Our aim was to tune the strain along [110] under uniaxial stress until the Fermi velocity of Al2RhRu (P4/mmm) came within 0.020 ×10⁵ m/s of 4.986 ×10⁵ m/s. All runs were done in GPAW with PW91. The geometries were relaxed first, using PBE, and then kept fixed for these calculations. Our choice was restricted to the settings we could actually run, which were -2, -1, 0, +1 and +2 %.

We started at 0 % and got 5.192 ×10⁵ m/s.

Since this is too high and we do not yet know which way the value changes, we also ran -1 %, which gives 5.287 ×10⁵ m/s.

From a straight line through the last two runs we expect the target at about +2.2 %. The nearest setting is +2 %, giving 4.992 ×10⁵ m/s.

This is close enough to 4.986 ×10⁵ m/s, and we are done after three runs.

For reference, the following table collects every run described above in the order they were done.

\begin{tabular}{lr}
\hline
strain (\%) & mean Fermi velocity (×10⁵ m/s) \\
\hline
0 & 5.192 \\
-1 & 5.287 \\
2 & 4.992 \\
\hline
\end{tabular}